# Maximum zone-centre phonon frequency without LO shift across crystals that contain carbon and the search for a target value

The task is to pick out, from 11 crystals that contain carbon, a crystal whose maximum zone-centre phonon frequency without LO shift is 698.35 cm⁻¹ within 10.00 cm⁻¹. Each candidate is calculated in turn with PBE+D3(BJ), using VASP 6.6.1. From earlier calculations, the mean nearest-neighbour distance of each candidate is already known. Here they are:

```
candidate         mean nearest-neighbour distance (Å)
NbBiC2 (R3m)                                    2.121
SiC (P6_3mc)                                    1.881
ScInCS (P3m1)                                   2.215
VBiC2 (R3m)                                     2.016
TaBiC2 (R3m)                                    2.121
VBiC2 (P6_3mc)                                  2.016
SiPbCS (R3m)                                    2.031
SiCO4 (Cmmm)                                    1.625
Li2Be2SeC (P4mm)                                2.078
Pb2CO2 (I-4m2)                                  2.169
Si2CO2 (I-4m2)                                  1.718
```

The choice was guided by earlier results for crystals that contain carbon, where those with a larger mean nearest-neighbour distance mostly had a lower maximum zone-centre phonon frequency without LO shift.

I started with VBiC2 (P6_3mc), which gave 724.60 cm⁻¹. The result lies above the target. The next candidate was Li2Be2SeC, with a larger mean nearest-neighbour distance of 2.078 Å, and it gave 688.41 cm⁻¹. Since that is close enough to 698.35 cm⁻¹, this crystal is the one the search was meant to find, and the search ends after two runs.